Which of 14 crystals that contain gallium has an estimated Vickers hardness of 14.5 GPa, within 0.4 GPa? The estimated Vickers hardness is calculated for one candidate at a time. The calculations use PET-MAD-S 1.6+D3(BJ) in UPET.

Earlier calculations give the bulk modulus of each candidate. The table lists them.

```
candidate,structure,bulk modulus (GPa)
Al2GaB3P6,Cm,103.0
AlGa4P5,I-4,81.7
AlGa4Sb5,I-4,51.6
GaInAs2,Amm2,60.1
GaIn4As5,Imm2,58.4
Ga3In3Sb2As2P2,Pmn2_1,58.8
Ga2InSb3,P3m1,47.9
AlGaIn2As4,Pmm2,62.6
Al3GaIn2N6,P31c,187.6
GaAlP2,P3m1,83.3
Ga8P5N3,I-4m2,110.6
Al3GaAs3P,R3m,72.5
Al10GaBN12,P1,209.6
GaP,wurtzite,82.8
```

Earlier results cover crystals that contain gallium. In them, the estimated Vickers hardness is mostly higher where the bulk modulus is higher. This helps decide which candidate to try.

1. The first calculation is for AlGa4P5. It gives an estimated Vickers hardness of 7.5 GPa.
2. The result is below the target. A crystal with a higher bulk modulus is needed. Al3GaIn2N6 has a bulk modulus of 187.6 GPa, and it gives 14.3 GPa.

The search ends here. This crystal is the one sought.